For BiSbSe3 (single layer), we vary the biaxial strain in its plane until the electron affinity matches 5.210 eV to within 0.030 eV, calculated with PBEsol in VASP. Only the settings 0, +1.2, +2.4 and +4.8 % are admissible for the calculations.

Starting from +2.4 %, the calculation gives 5.373 eV. Too high, but a single point leaves the direction open, so a second run follows at 0 %. It yields 5.031 eV. From a straight line through the last two runs, the target lies near +1.3 %. Running at the nearest setting, +1.2 %, yields 5.207 eV. The search is complete after three runs, since this value matches the target within the tolerance.